Using SIESTA with AM05, we calculate the density of states near the Fermi level of 10 crystals that contain rhodium one at a time, until one reaches 0.57 states/eV per atom within 0.02 states/eV per atom. Geometries were relaxed with PBEsol before the runs reported here. The candidates and their known mean atomic masses are as follows.

```
candidate	mean atomic mass (u)
MnCoRhGe (F-43m)	72.4
Rh3Te4 (C2/m)	117.0
Al2CoRh (P4/mmm)	54.0
RhGe (Pnma)	87.8
MnGaNiRh (Pmmm)	71.6
MnInNiRh (Pmmm)	82.8
Al2PtRh (P4/mmm)	88.0
Rh2W2C (R-3m)	117.1
Co3Rh3W2 (Amm2)	106.7
Al2NiRh (P4/mmm)	53.9
```

Guiding the search is a trend seen earlier in crystals that contain rhodium, whose members with a higher mean atomic mass mostly show a higher density of states near the Fermi level.

First up is MnCoRhGe: 0.31 states/eV per atom. Too low. Moving to a higher mean atomic mass, we try Rh3Te4 (117.0 u) and get 0.56 states/eV per atom. That matches the target of 0.57 states/eV per atom, and the search among crystals stops here.